## Density of ZrHfN2F2 (P-4m2) as a function of strain along [110] under uniaxial stress

Runs with PBEsol in VASP are used to find the strain along [110] under uniaxial stress at which ZrHfN2F2 (P-4m2) reaches a density of 8.116 g/cm³. A deviation of up to 0.008 g/cm³ is accepted. Runs are possible only at 0, +1, +2 and +3 %.

At 0 %, the first run yields 8.271 g/cm³. The current value is too high. The next setting follows from physics, because stretching a crystal usually lowers its density. We choose +2 %. It yields 8.167 g/cm³.

A straight line through the last two runs reaches the target at about +3.0 %. The nearest available setting is +3 %. It gives 8.115 g/cm³. This falls within the tolerance of the target value, 8.116 g/cm³. The search ends after three runs.